Finding the pressure that gives NiPt (P4/mmm) a target Fermi velocity

The question here is at which pressure the Fermi velocity of NiPt (P4/mmm) reaches 2.785 ×10⁵ m/s, within 0.010 ×10⁵ m/s, and we answer it with WC calculations in GPAW 26.7.0. Runs are only possible at the following settings: 0, 4, 8 and 16 GPa.

At 8 GPa, the first calculation yields 2.892 ×10⁵ m/s. Because the result is too high and the trend is not yet known, a second calculation follows at 4 GPa, with 2.827 ×10⁵ m/s. From a straight line through the previous two points, the target should lie at roughly 1.4 GPa. Running at the nearest setting, 0 GPa, gives 2.756 ×10⁵ m/s. The search ends without a setting that meets the tolerance. The target of 2.785 ×10⁵ m/s lies between the results for the neighbouring settings 0 GPa and 4 GPa, but neither comes close enough. The nearer of the two is 0 GPa, with 2.756 ×10⁵ m/s, and a straight line between the two results reaches the target at about 1.6 GPa.

For reference, all of these runs are collected here in the order in which they were made.

```
pressure (GPa),mean Fermi velocity (×10⁵ m/s)
8,2.892
4,2.827
0,2.756
```